## Selection among crystals that contain nitrogen by elastic constant C44

Which of 12 crystals that contain nitrogen has an elastic constant C44 of 39.0 GPa, within 5.0 GPa? The elastic constant C44 is calculated with PET-MAD-S 1.6 in UPET, one candidate at a time. For each candidate, the table lists the formation energy obtained in earlier calculations.

| candidate | structure | formation energy (eV/atom) |
|---|---|---|
| Hf2Ti2C3N | R3m | -1.3311 |
| ZrHf2NbN4 | P-6m2 | -1.7952 |
| Y2Sc4InN7 | R3m | -1.7963 |
| W2MoN3 | P3m1 | -0.1932 |
| In5As4N | R3m | -0.1827 |
| Al2PN | P4/mmm | -0.2819 |
| YSc2N3 | P-3m1 | -2.0983 |
| LuScInN3 | I4mm | -1.4178 |
| Ta2WN3 | P-6m2 | -0.9342 |
| Ta2V3CN4 | I4/mmm | -1.0247 |
| TiWN | P4/nmm | -0.3785 |
| HfNbN2 | P6_3/mmc | -1.6299 |

For crystals that contain nitrogen, earlier results suggest that a higher formation energy usually comes with a lower elastic constant C44, so the choice follows that trend. The calculation for ZrHf2NbN4, the first candidate, gives an elastic constant C44 of 156.9 GPa. The result is above the target. The next candidate should have a higher formation energy, and In5As4N (formation energy -0.1827 eV/atom) gives 23.8 GPa. Joining the last two results by a straight line gives a formation energy of about -0.3668 eV/atom for the target. Among those left, TiWN is closest, at -0.3785 eV/atom, and it gives 102.7 GPa. Linear estimate from the last two results: the target should lie at a formation energy near -0.2204 eV/atom. The closest remaining candidate is W2MoN3, with -0.1932 eV/atom. Its result is 38.1 GPa. This matches the target of 39.0 GPa within the tolerance. The crystal sought has been found.